### The pressure at which Co3IrSi3Ge (R3) attains a given density

At what pressure does the density of Co3IrSi3Ge (R3) come to 9.267 g/cm³, within 0.020 g/cm³? This is settled by calculations with PBE in GPAW. Calculations are available only at 0, 2.5, 5, 7.5 and 10 GPa.

The search starts at 0 GPa, which gives 9.073 g/cm³.

It is known that pressure raises the density. As the current value is too low, the next run uses 5 GPa and gives 9.278 g/cm³.

This lies within the tolerance, and the search ends after two runs.